For K2ZrMoO6 (P4/mmm), the pressure is varied until the lattice parameter a comes to 4.0236 Å within 0.0030 Å. Method: PBE, program: VASP. Only the settings 0, 2, 4, 6 and 8 GPa are available for calculation.

Starting at 0 GPa, a value of 4.0692 Å is found. The value so far is too high. Since pressure usually shortens the lattice parameters, the next setting was taken on the side this indicates: 2 GPa, which gave 4.0529 Å. The last two runs, joined by a straight line, put the target near 5.6 GPa. At 6 GPa, the nearest available setting, 4.0230 Å is obtained. This meets the target: 6 GPa, with 4.0230 Å, after three runs.